## Finding the share of Pd replaced by Au that sets the lattice parameter b of PdPt4 (R-3m)

Goal: the share of Pd replaced by Au where PdPt4 (R-3m)'s lattice parameter b comes to 2.782 Å, within 0.001 Å. Calculations are done with EAM in LAMMPS 22 Jul 2025. The available settings are 0, 33.3, 66.7 and 100 %, and no others.

We begin at 0 % and get 2.760 Å. The first value was too low, and it came from an end setting. Only one direction is open. The next run uses 66.7 % and gives 2.776 Å. Draw a straight line through the last two results. It meets the target near 92 %. So the next run is at 100 %, which gives 2.782 Å. This is within the tolerance. The search ends.